There are 11 crystals of three elements to choose from. The aim is an effective hole mass of 0.895 mₑ, within 0.100 mₑ. Candidates are calculated one after the other with GLLB-SC in GPAW. The structures used here were not relaxed with the same method. Their relaxation had been done with LDA.

The table below gives the minimum direct gap for each candidate. These values come from earlier calculations.

| candidate | structure | minimum direct gap (eV) |
|---|---|---|
| Zn4SeS3 | P3m1 | 3.11 |
| HfSi7C8 | P3m1 | 2.37 |
| CdHg5Te6 | C2 | 0.84 |
| HfSiC2 | P3m1 | 2.45 |
| Ta3VO10 | Pm | 3.09 |
| HfSi5N8 | I-4 | 5.89 |
| HfPtGe | half-Heusler | 1.91 |
| Si2CO6 | C2 | 10.49 |
| Ga2AsP | Pm | 2.10 |
| TiPbO4 | Cmmm | 2.62 |
| Tl2TeCl6 | Fm-3m | 3.75 |

Earlier results for crystals of three elements show a pattern. Those with a larger minimum direct gap mostly have a larger effective hole mass. This guides our choice among them. HfSiC2 is the first candidate. It gives an effective hole mass of 1.136 mₑ. Since the result is too high, the next candidate has a smaller minimum direct gap. It is HfPtGe, whose minimum direct gap is 1.91 eV. The calculation gives 0.321 mₑ. This is below the target. A larger minimum direct gap should help. HfSi7C8 has a minimum direct gap of 2.37 eV, and its result is 0.881 mₑ. This is within the tolerance of the target. This crystal is the one we were looking for.